Here's the question. At what pressure does the volume per atom of Ga4BiAs3 (Pmm2) reach 22.221 Å³, within 0.100 Å³? We answer it with PBEsol calculations in VASP. We can't pick any setting we like. We can run at 0, 2, 4, 6 and 8 GPa, and only there.

At 6 GPa, the result is 22.742 Å³. That's our starting point. So far the value is too high. We know that pressure lowers the volume per atom. So the next setting is 8 GPa. It gives 22.247 Å³. That is inside the tolerance. We end the search after two runs.